To establish the share of As replaced by P that gives BAs (wurtzite) a lattice parameter c of 5.39 Å, within 0.01 Å, a series of PET-OMAD-S calculations is run in UPET. Calculations are available only at 0, 25, 50, 75 and 100 %.

A first calculation at 100 % yields 5.28 Å. A value that is too low at the very edge of the range leaves only one direction open. Accordingly, 75 % is tried next, with a result of 5.36 Å. The change was in the right direction, though insufficient. Continuing further, a run at 50 % gives 5.43 Å. Between the neighbouring settings 50 % and 75 % the result passes through 5.39 Å, but neither setting gives a value within the tolerance. The closest result, 5.36 Å, belongs to 75 %. A linear estimate places the target at about 64 %.